The goal is to find, among 13 crystals of space group P2_12_12_1, one with a minimum direct gap of 2.7 eV ± 0.1 eV. Each candidate is calculated with PBEsol in VASP 6.6.1.

The table lists the mean nearest-neighbour distance of each candidate, taken from earlier calculations.

\begin{tabular}{lr}
\hline
candidate & mean nearest-neighbour distance (Å) \\
\hline
NbSe2F & 2.13 \\
ScAgSe2 & 2.64 \\
YAgSe2 & 2.70 \\
LaAgSe2 & 2.73 \\
NaAs & 2.70 \\
SiO2 & 1.62 \\
Na2GeO2 & 2.04 \\
Ba3B2As4 & 2.31 \\
SnF2 & 2.13 \\
La2WO6 & 2.03 \\
TeO2 & 1.90 \\
BaGeO3 & 1.92 \\
SeO2 & 1.70 \\
\hline
\end{tabular}

Among crystals of space group P2_12_12_1, a larger mean nearest-neighbour distance has mostly gone with a smaller minimum direct gap in earlier results. The search uses this to pick candidates.

First, ScAgSe2 is calculated, giving a minimum direct gap of 0.6 eV. Since the value is too low, we choose NbSe2F, whose mean nearest-neighbour distance is smaller at 2.13 Å. The result is 0.5 eV. The result for NbSe2F moved away from the target, against the rule of thumb, so the mean nearest-neighbour distance is not all that counts. Since the value is too low, we choose SiO2, whose mean nearest-neighbour distance is smaller at 1.62 Å. The result is 5.6 eV. Too high. The next candidate, Na2GeO2, has a larger mean nearest-neighbour distance of 2.04 Å and gives 2.7 eV. With this result, the sought crystal is found and the search is complete.